Selecting among films that contain nitrogen by density of states near the Fermi level

We search 11 films that contain nitrogen for a density of states near the Fermi level of 0.49 states/eV per atom, allowing 0.02 states/eV per atom. One candidate at a time is calculated with PBE in VASP.

Table: mean nearest-neighbour distance for each candidate, taken from earlier calculations.

```
candidate      crystal structure    film  mean nearest-neighbour distance (Å)
ZrTiN(100)                Pmn2_1   4.8 Å                               2.0293
Ru2N(11-20)                 R-3m   5.5 Å                               1.8808
Hf4C3N(11-20)               R-3m   4.9 Å                               2.2455
TiTaN(100)                  Cmmm  14.0 Å                               2.0851
Ti5C2N3(010)                Immm   4.3 Å                               2.0688
HfTaN2(11-20)              P-6m2   9.1 Å                               2.1413
ZrNbN2(11-20)              P-6m2   7.7 Å                               2.1289
Ta2NbCN2(010)               Amm2   4.6 Å                               2.0108
ScN(110)               rock salt   8.0 Å                               2.1652
FeN(110)             zinc blende   7.5 Å                               1.7908
Zr2HfCN2(010)               Immm   4.6 Å                               2.2165
```

Guide for the search: in earlier results for films that contain nitrogen, a larger mean nearest-neighbour distance mostly came with a lower density of states near the Fermi level. The first candidate is ZrNbN2(11-20), with a density of states near the Fermi level of 0.66 states/eV per atom. This is too high, so the next candidate has a larger mean nearest-neighbour distance: Zr2HfCN2(010), at 2.2165 Å. It gives 0.45 states/eV per atom. Joining the last two results by a straight line gives a mean nearest-neighbour distance of about 2.1998 Å. Among those left, ScN(110), at 2.1652 Å, is nearest. Its result is 0.11 states/eV per atom. The rule of thumb fails for ScN(110), whose result moved away from the target. The mean nearest-neighbour distance is therefore not the only thing that counts. To bring the value up, the next candidate needs a smaller mean nearest-neighbour distance. That is HfTaN2(11-20), with 2.1413 Å, which gives 0.48 states/eV per atom. That meets the tolerance. The search ends here after four runs.